# The pressure at which Zn4Te2SeS (Amm2) attains a prescribed mean nearest-neighbour distance

At which pressure does Zn4Te2SeS (Amm2) reach a mean nearest-neighbour distance of 2.4197 Å, within 0.0030 Å? This is answered with Stillinger-Weber calculations in LAMMPS 22 Jul 2025. Only the settings 0, 2, 4 and 6 GPa are available for calculation.

The search starts at 0 GPa, which gives 2.4708 Å. The search has so far given a value that is too high. We used the fact that pressure usually brings the atoms closer together to choose the next setting. That setting is 4 GPa. The result is 2.4356 Å. From a straight line through the last two results, the target lies at about 5.8 GPa. The next run is at 6 GPa and gives 2.4202 Å. The deviation from 2.4197 Å is within the tolerance. In total, the search took three runs.